The question is at which strain along [001] under uniaxial stress the volume per atom of Ta2O5 (Pmmn) comes to 13.704 Å³, within 0.020 Å³. The runs use PBEsol in VASP. The available settings are -1.5, -0.75, 0, +0.75 and +1.5 %. No other setting can be run.

The first run, at 0 %, gives 13.822 Å³. Result so far: too high. From physics, stretching a crystal usually gives it more volume. The search therefore continues with -1.5 %, which gives 13.649 Å³. A linear estimate from the last two runs gives about -1.02 %. The run is made at -0.75 %, the nearest setting. Result: 13.736 Å³. The target 13.704 Å³ falls between two neighbouring settings, -1.5 % and -0.75 %. Neither result is within the tolerance. The search stops here. The nearest result comes from -0.75 % and is 13.736 Å³. Interpolating linearly, the target would be reached at about -1.03 %.